### The minimum direct gap of MoSe2 (P6_3/mmc) as a function of strain along [11-20] under uniaxial stress

For MoSe2 (P6_3/mmc), we need the strain along [11-20] under uniaxial stress at which its minimum direct gap comes to 1.86 eV within 0.01 eV. We find it with G0W0@PBE runs in VASP. Prior to these calculations, each structure was relaxed using PBE+D3(BJ). The available settings are -1.5, -0.75, 0, +0.75 and +1.5 %, and runs are limited to these.

Starting at +1.5 %, the calculation yields 1.77 eV.

Starting from an extreme setting left just one direction open once the first value proved too low. Next in line is 0 %, which yields 1.83 eV.

From a straight line through the two latest results, the target should lie near -0.75 %. The closest setting, -0.75 %, gives 1.86 eV.

The target of 1.86 eV is thus met within the tolerance after three runs.